## Finding the biaxial strain in the (0001) plane that gives CuAuSn2 (P3m1) the wanted volume per atom

We want to find the biaxial strain in the (0001) plane that brings the volume per atom of CuAuSn2 (P3m1) to 21.08 Å³, within 0.02 Å³. The volume per atom is calculated with CHGNet 0.3.0, using the chgnet package. Only the settings -3.6, -2.4, -1.2 and 0 % can be used for the calculations.

At 0 %, the first calculation gives 21.54 Å³. With the result too high, the choice of the next setting follows from the fact that stretching a crystal usually gives it more volume. Running −2.4 % gives 21.22 Å³. The straight line through the last two points crosses the target at about −3.5 %. Running at −3.6 %, the closest available setting, gives 21.09 Å³. That is within the accepted range of the target, so the search finishes here.